The goal is the strain along [001] under uniaxial stress that brings the mean nearest-neighbour distance of PtS (P4_2/mmc) to 2.316 Å, with a tolerance of 0.001 Å. The runs use PBEsol in Quantum ESPRESSO. Our setup supports runs at -1.5, 0, +1.5 and +3 % only.

We start at 0 % and obtain 2.305 Å. Because stretching a crystal usually moves its atoms apart, a result that is too low points to +1.5 % as the next setting. That run gives 2.311 Å. A linear estimate from the last two runs puts the target near +2.8 %. We run at +3 %, the closest available setting, and obtain 2.316 Å. This lies within the tolerance of the target, so the search ends here.

The following table collects every run from this report in the order of execution.

```
strain (%)  mean nearest-neighbour distance (Å)
0                                         2.305
1.5                                       2.311
3                                         2.316
```